The goal is the biaxial strain in the (100) plane at which Fe9PdPt2 (P4/mmm) has a maximum atomic spin moment of 2.86 μB, to within 0.01 μB. Each run uses PBE in VASP. Runs are possible only at 0, +1.5, +3 and +4.5 %.

The first run, at 0 %, gives 2.76 μB.

The result is too low, and the first run sat at the edge of the range. So only one direction is left. Running +3 % gives 2.81 μB.

The direction was right, the step too small. Next is +4.5 %, which gives 2.86 μB.

Close enough to the target of 2.86 μB. The search ends after three runs.